The question here is at which biaxial strain in the (001) plane the minimum direct gap of Ba2ZrTiO6 (P4mm) reaches 2.353 eV, within 0.008 eV. I answered it with PBE calculations in VASP 6.6.1. Only a fixed set of settings could be run, namely -2, -1, 0, +1 and +2 %.

The starting point was 0 %, where the value came out as 2.386 eV. The result lay above the target, and with only one run the direction was unclear. A run at +2 % gave 2.308 eV. A linear estimate from the last two results puts the target near +0.8 %. I used the closest available setting, +1 %, which gave 2.347 eV. The result meets the target of 2.353 eV within the tolerance, which ended the search after three runs.